The task is to find the biaxial strain in the (111) plane at which the maximum lasting d-shell moment of FeNi3 (Cu3Au type) reaches 2.629 μB, within 0.004 μB. We answer this with PBEsol+DMFT calculations in w2dynamics. The crystal structures were relaxed beforehand with r2SCAN, a different method from the one used for these values. The DMFT results are for the paramagnetic state at 600 K. Calculations are available only at the following settings: 0, +1.5, +3 and +4.5 %.

We start at 0 % and obtain 2.565 μB.

The first run used the setting at one end of the available range, and its result was too low. That leaves only the settings on one side, so the workflow moves on to +3 %, which gives 2.628 μB.

Since this is close enough to 2.629 μB, within the tolerance, no further runs are needed. The search took two runs in total.